The task in this entry is to find the pressure at which the linear thermal expansion coefficient at 300 K of KTaO3 (cubic perovskite) comes to 6.4 ×10⁻⁶/K, with a tolerance of 0.1 ×10⁻⁶/K. I use PBEsol in Quantum ESPRESSO. The available settings are limited to 0, 2, 4 and 6 GPa. No other settings can be run.

The run at 2 GPa comes first and gives 5.2 ×10⁻⁶/K. This lies too low, but from one point I cannot tell which way the setting should move. A second run at 6 GPa gives 3.5 ×10⁻⁶/K. A straight line through the last two runs reaches the target at about −0.8 GPa. The nearest setting available is 0 GPa, which gives 6.4 ×10⁻⁶/K. This meets the target of 6.4 ×10⁻⁶/K within the tolerance, so no further run is needed.